The minimum direct gap of HfPtS4 (P2/m) depends on the biaxial strain in the (100) plane. Target: 0.713 eV, tolerance 0.007 eV. Each run is an LDA (VWN) calculation in FLEUR MaX-R8.1. Geometry relaxation was done with a different method, PBE+D3(BJ), before these calculations. The run grid is fixed at -3.6, -2.4, -1.2 and 0 %. Points between these settings cannot be run.

Start at 0 %. Result: 0.792 eV. The first run used a setting at the end of the range. Its result was too high. Only settings on one side remain. The next run uses −2.4 %. It gives 0.714 eV. The target was 0.713 eV. This result is within the tolerance, so the search stops.